For Al (fcc), the aim is to locate the share of Al replaced by In at which the lattice parameter a equals 4.05 Å within 0.04 Å. The runs below were done with SevenNet-0 in SevenNet 0.13.0. Calculations for this entry are available only at 0, 25, 75 and 100 %.

The search begins at 75 %, where the result is 4.65 Å.

The value is too high so far, and with a single data point the direction is not yet known. The second run, at 100 %, comes out at 4.80 Å.

Moving in that direction took the value further from the target, so the next run is made at 25 %, in the opposite direction, and gives 4.27 Å.

Still short of the target after a step in the right direction, the next run goes on to 0 % and gives 4.04 Å.

The result lies within the allowed deviation from the target, so the search ends after four runs.

Exactly 4.05 Å would correspond, by interpolation between the runs, to about 1.1 %.